At which biaxial strain in the (001) plane does the minimum direct gap of LiI (rock salt) reach 4.523 eV, within 0.005 eV? Calculations with PBE in FLEUR MaX-R8.1 answer the question. All structures used here had previously been relaxed with PBEsol. Calculations are available only at -3, -2, -1 and 0 %.

Starting at −3 %, the result is 4.601 eV.

At the first setting, which lies at the edge of the range, the value was too high. The search continues on the only side left, with −1 %, and the result is 4.524 eV. The target is reached within the tolerance, and the search finishes here.